The mean nearest-neighbour distance of Na2BrCl (R-3m) depends on the thickness of a film with (11-20) faces. We look for the thickness of a film with (11-20) faces that gives 2.72 Å, within 0.01 Å. For this we run LDA calculations in the unnamed plane-wave code. Settings in between cannot be run. The allowed settings are 4, 8, 11.9 and 15.9 Å.

At 4 Å, the first run gives 2.63 Å. The first run sits at one end of the available settings. Its value is too low. Settings on one side remain to be tried. Next comes 8 Å, with a result of 2.69 Å. The direction was right, but the step was too small. The next run is at 11.9 Å. The result is 2.72 Å. This value is close enough to the target. No further runs are needed.